Screening of crystals that contain chlorine for a target minimum direct gap

Among 11 crystals that contain chlorine, a crystal with a minimum direct gap of 3.54 eV within 0.10 eV is sought. The candidates are calculated one after another with PBE+D3(BJ) in GPAW 26.7.0.

As a starting point, the formation energy of each candidate, as determined in earlier calculations, is shown below.

```
candidate   structure  formation energy (eV/atom)
YTaCl8             P2                     -1.7937
MgHgCl4         P-4m2                     -1.2973
ZrHfCl8            P2                     -1.9553
TiCu2P2Cl2       Fmm2                     -0.4012
CuCl         wurtzite                     -0.3960
As4P3Cl3           Pc                     -0.1144
CuSbCl4          C2/m                     -0.7052
ZrTiN2Cl2        P2/m                     -1.7609
ZnCdCl4          C2/m                     -1.1949
ScAlCl6            R3                     -1.9604
K2CaH2Cl2      P4/mmm                     -1.3511
```

The choice of candidates was guided by earlier results for crystals that contain chlorine, according to which those with a higher formation energy mostly show a smaller minimum direct gap.

Calculation of MgHgCl4 as the first candidate yields 2.44 eV.

This result is too low, so a crystal with a lower formation energy is taken next: YTaCl8, with a formation energy of -1.7937 eV/atom. It gives 2.05 eV.

For YTaCl8, the result departs from the target rather than approaching it, which shows that the formation energy does not fully determine the outcome. The search proceeds. To raise the result, a crystal with a lower formation energy is selected: ScAlCl6 (-1.9604 eV/atom). Its calculation yields 3.83 eV.

A linear estimate from the two most recent results suggests a formation energy of roughly -1.9332 eV/atom. The closest candidate left is ZrHfCl8, at -1.9553 eV/atom, which yields 3.58 eV.

The target of 3.54 eV is reached within the tolerance, and the search was completed after four runs with this crystal.